**Matching a wanted minimum optical phonon frequency across crystals of space group Cm**

Goal: a minimum optical phonon frequency of 79.00 cm⁻¹, within 3.00 cm⁻¹, among 12 crystals of space group Cm. Candidates are calculated singly with MACE-MPA-0+D3(BJ) in MACE 0.3.16.

The table below lists the mean atomic mass of every candidate, known beforehand.

| candidate | mean atomic mass (u) |
|---|---|
| Y4S5O | 53 |
| GeSnBi4Te8 | 146 |
| AlGaBN3 | 25 |
| ZnCdHgTe3 | 127 |
| Bi4TeSe4O | 130 |
| W3MoSe2S6 | 83 |
| Mo3SeS5 | 59 |
| YSc4In2N7 | 43 |
| MgZnCd2O4 | 47 |
| Lu4S5O | 88 |
| BiSb3Te4Se2 | 124 |
| Ba2SrTi3O9 | 43 |

Earlier results hold a useful trend for crystals of space group Cm. Their minimum optical phonon frequencies mostly fall as their mean atomic masses rise, so a higher mean atomic mass points to a lower minimum optical phonon frequency, and this guides the choice. We start with Lu4S5O and obtain 58.04 cm⁻¹. The value falls short of the target. A crystal with a lower mean atomic mass is next, Mo3SeS5 with 59 u, and it gives 148.38 cm⁻¹. A straight line through the last two points reaches the target at a mean atomic mass near 81 u. Closest among the rest is W3MoSe2S6, with 83 u, giving 79.68 cm⁻¹. Its value matches the target of 79.00 cm⁻¹ within the tolerance, so this is the crystal we were looking for.